The target was a maximum zone-centre phonon frequency without LO shift of 683.61 cm⁻¹ for WMoS2O2 (P-6m2), with a tolerance of 1.00 cm⁻¹, and the setting to find was the pressure. All runs used PBE+D3(BJ) in the unnamed code. The calculations could only be run at 0, 2, 4 and 6 GPa.

Starting at 0 GPa, I got 664.76 cm⁻¹. The result from the first run, made at an end setting, was too low. Because no setting existed past that end, the search could only continue in one direction, and 4 GPa gave 678.40 cm⁻¹.

The last two runs, joined by a straight line, pointed to about 5.5 GPa. The closest setting I could use was 6 GPa, and it gave 684.23 cm⁻¹. Since that was close enough to 683.61 cm⁻¹, no further runs were needed.